The task is to identify which of 12 crystals of space group P6/mmm reaches a density of 5.572 g/cm³ within 0.300 g/cm³. Calculations with PBE in the unnamed plane-wave code treat one candidate at a time. Each candidate's mean atomic mass is known in advance and appears in the following table.

<table>
<tr><th>candidate</th><th>mean atomic mass (u)</th></tr>
<tr><td>GeSbTe3</td><td>115.44</td></tr>
<tr><td>Be4Br3F2</td><td>34.86</td></tr>
<tr><td>YbNb2W3</td><td>151.73</td></tr>
<tr><td>Li3C8</td><td>10.63</td></tr>
<tr><td>ScSbSe3</td><td>80.73</td></tr>
<tr><td>TlPt</td><td>199.73</td></tr>
<tr><td>GaS3</td><td>41.48</td></tr>
<tr><td>HfSi3B2</td><td>47.39</td></tr>
<tr><td>SiSe3</td><td>66.25</td></tr>
<tr><td>BaHf3O2</td><td>117.47</td></tr>
<tr><td>HfN</td><td>96.25</td></tr>
<tr><td>NaMoH4</td><td>20.50</td></tr>
</table>

Among crystals of space group P6/mmm, a higher mean atomic mass mostly goes with a higher density, according to earlier results. The search makes use of this.

The first candidate is Be4Br3F2, with a density of 1.896 g/cm³. Too low a value calls for a higher mean atomic mass, so HfN (96.25 u) follows. It gives 7.889 g/cm³. A straight line through the previous two results reaches the target at a mean atomic mass of about 72.52 u. Calculating SiSe3, the closest remaining candidate at 66.25 u, gives 2.831 g/cm³. The last two results, joined by a straight line, point to a mean atomic mass of about 82.51 u. ScSbSe3, with 80.73 u, is the closest remaining candidate and gives 4.233 g/cm³. The search ends without a match. According to the results obtained and the rule guiding the search, the wanted crystal should have a mean atomic mass between 80.73 u and 96.25 u, yet no candidate still untried falls in this range. The nearest value, 4.233 g/cm³, belongs to ScSbSe3.